We screen 12 crystals that contain caesium for a band gap of 1.8 eV, allowing 0.1 eV, with sequential PBE calculations in GPAW 26.7.0. We list the formation energy of all candidates, taken from earlier calculations, in the table below.

| candidate | structure | formation energy (eV/atom) |
|---|---|---|
| Cs2LiBi | Cmcm | -0.4307 |
| Cs2IBr | P4/mmm | -1.7433 |
| CsRb3Br2F2 | I4/mmm | -2.1243 |
| CsRbSn4Br5Cl5 | P1 | -1.2401 |
| Cs4RbF5 | C2/m | -2.6297 |
| Cs2GePbCl6 | P4/mmm | -1.4594 |
| Cs6Br4O | R-3c | -1.6525 |
| CsBC7 | Amm2 | -0.2117 |
| CsCuCl2 | Cmcm | -1.2195 |
| CsGeI2Br | Fmmm | -0.9954 |
| Cs2Al2SO3 | R-3m | -2.1667 |
| Cs3Sb2Br9 | P-3m1 | -1.3104 |

The choice of candidates follows a trend seen in earlier results for crystals that contain caesium. In these, a higher formation energy usually comes with a smaller band gap.

The first candidate is Cs2Al2SO3, whose band gap comes out at 3.5 eV. To bring the value down, we move to Cs3Sb2Br9, which has a higher formation energy (-1.3104 eV/atom). Its result is 2.0 eV. A linear estimate from the last two results places the target near a formation energy of -1.1962 eV/atom. The nearest remaining candidate, CsCuCl2 with -1.2195 eV/atom, yields 1.9 eV. This makes it the crystal sought, and the search stops here.